**Selection of a crystal with a specified elastic constant C33 from crystals of space group P6_3/mmc**

The search concerned 11 crystals of space group P6_3/mmc. An elastic constant C33 of 265.28 GPa, with a tolerance of 10.00 GPa, was to be found, and the candidates were calculated one at a time at the PET-MAD-S 1.6 level with UPET. The candidates are listed below together with their volume per atom, taken from earlier calculations.

| candidate | volume per atom (Å³) |
|---|---|
| Nb2BP | 14.2 |
| GaInS3 | 21.2 |
| AlW2N | 12.6 |
| Pd | 14.9 |
| IrRuGe | 14.1 |
| Li2MgGa | 18.9 |
| GaInO3 | 11.5 |
| Li2MgCd | 21.0 |
| Zr4AlN3 | 14.3 |
| GaInSe3 | 24.9 |
| CuAu2Sn3 | 21.5 |

In earlier results for crystals of space group P6_3/mmc, candidates with a larger volume per atom mostly showed a lower elastic constant C33. The search is directed accordingly. The first candidate was IrRuGe, for which an elastic constant C33 of 383.88 GPa was obtained. A result above the target was obtained, so Li2MgGa was selected, having a larger volume per atom of 18.9 Å³. The calculation gave 61.61 GPa. A linear estimate from the last two results placed the target at a volume per atom of about 15.9 Å³. The nearest candidate left was Pd (14.9 Å³), which gave 258.30 GPa. The target of 265.28 GPa is thus met within the tolerance, and the search is concluded after three runs.